We seek the strain along [110] under uniaxial stress at which RuO2 (rutile) has a mean nearest-neighbour distance of 1.9384 Å, to within 0.0008 Å. The answer comes from PBEsol calculations run in the unnamed plane-wave code. Calculations are available only at 0, +0.75, +1.5 and +2.25 %.

The search begins at +1.5 %, which yields 1.9434 Å. The value so far is too high. It is known that stretching a crystal usually moves its atoms apart. The next run therefore uses 0 %, which gives 1.9332 Å. A linear estimate based on the two most recent runs gives about +0.76 %. The nearest setting available is +0.75 %, and the result there is 1.9383 Å. With this value the target is reached within the tolerance. The search is complete.

The following table summarizes every run in chronological order.

| strain (%) | mean nearest-neighbour distance (Å) |
|---|---|
| 1.5 | 1.9434 |
| 0 | 1.9332 |
| 0.75 | 1.9383 |